For WMoS4 (C2/m), the density depends on pressure. The aim is a value of 6.817 g/cm³, within 0.030 g/cm³. The calculations are done with GFN1-xTB in tblite. The settings at which a calculation may be performed are restricted to 0, 1.5, 3 and 6 GPa.

The first result is 6.519 g/cm³. It comes from the run at 0 GPa.

So far the result was too low. It is known that pressure raises the density. That pointed to 1.5 GPa as the next setting. The run gave 6.686 g/cm³.

A straight line through the last two runs reaches the target at about 2.7 GPa. The nearest available setting is 3 GPa. It gives 6.831 g/cm³.

The value is close enough to the target. No further runs are needed.